I looked for the biaxial strain in the (001) plane that brings the volume per atom of NbC (rock salt) to 11.28 Å³, within 0.03 Å³, using PBE in GPAW 26.7.0. We can only run at -0.8, 0, +0.8 and +1.6 %, which means the closest match among those is the best we can report.

I started at 0 % and got 11.21 Å³. The current value is too low, and stretching a crystal usually gives it more volume. That makes +1.6 % the sensible next step. It gave 11.51 Å³. The results at 0 % and +1.6 % bracket the target. Running at +0.8 %, between the two, gives 11.36 Å³. The target of 11.28 Å³ falls between the results for 0 % and +0.8 %, two neighbouring settings, yet neither one is close enough. 0 % comes nearest at 11.21 Å³. Interpolating linearly between them puts the target at roughly +0.37 %.

For reference, this table lists every run from above in the order they were done.

| strain (%) | volume per atom (Å³) |
|---|---|
| 0 | 11.21 |
| 1.6 | 11.51 |
| 0.8 | 11.36 |